Here's the question. At what share of Sr replaced by Ca does the lattice parameter c of Sr2InPd2 (C2/c) reach 8.1664 Å, within 0.0090 Å? We answer it with PBEsol calculations in VASP. Runs are possible at 0, 25, 50, 75 and 100 %. That's the full list.

Start with 0 %. It comes out at 8.2943 Å. Too high at the extreme setting. So we can drop that end and look only the other way. 25 % is next. The result is 8.2533 Å. Put a straight line through those two points. The target sits at roughly 78 %. We run 75 %, the nearest setting, and get 8.1622 Å. That is close enough to 8.1664 Å. The search is done after three runs.

Here are all the runs, in the order we made them.

```
share replaced (%)   c (Å)
0                   8.2943
25                  8.2533
75                  8.1622
```